Among 14 crystals of space group Amm2, we look for a density of 10.6 g/cm³, within 0.3 g/cm³. One candidate at a time, PBEsol calculations in GPAW 26.7.0 give the density.

For each candidate we already know the mean atomic mass, as listed below.

<table>
<tr><th>candidate</th><th>mean atomic mass (u)</th></tr>
<tr><td>Ti4V4CN7</td><td>31.58</td></tr>
<tr><td>YTaPt2</td><td>165.00</td></tr>
<tr><td>TaVSi4</td><td>57.37</td></tr>
<tr><td>Mo2Si3Ge</td><td>58.13</td></tr>
<tr><td>Ag2BrCl</td><td>82.77</td></tr>
<tr><td>FePdB2</td><td>45.97</td></tr>
<tr><td>InAg9SnBi</td><td>117.78</td></tr>
<tr><td>TiTaAl4</td><td>56.12</td></tr>
<tr><td>MgZn</td><td>44.84</td></tr>
<tr><td>ScNbSi2</td><td>48.51</td></tr>
<tr><td>Al2In2SbP3</td><td>62.29</td></tr>
<tr><td>Ti2NiPd3Ge3</td><td>76.84</td></tr>
<tr><td>ZrHfCo4Si2Ge2</td><td>70.69</td></tr>
<tr><td>NbWSi3Ge</td><td>72.27</td></tr>
</table>

Earlier results for crystals of space group Amm2 suggest a rule of thumb. If the mean atomic mass is higher, the density is mostly higher as well, and this steers the search.

The first candidate is FePdB2, and its density comes out as 8.4 g/cm³.

Too low, so we pick NbWSi3Ge, with a higher mean atomic mass of 72.27 u, and get 8.4 g/cm³.

Since the value is too low, we try Ag2BrCl, which has a higher mean atomic mass (82.77 u). It gives 6.5 g/cm³.

The result for Ag2BrCl moves away from the target, against the rule of thumb, so the mean atomic mass does not decide everything. We need a higher result, so we take InAg9SnBi, with a higher mean atomic mass of 117.78 u. The calculation gives 10.6 g/cm³.

This crystal matches the target of 10.6 g/cm³, and the search ends.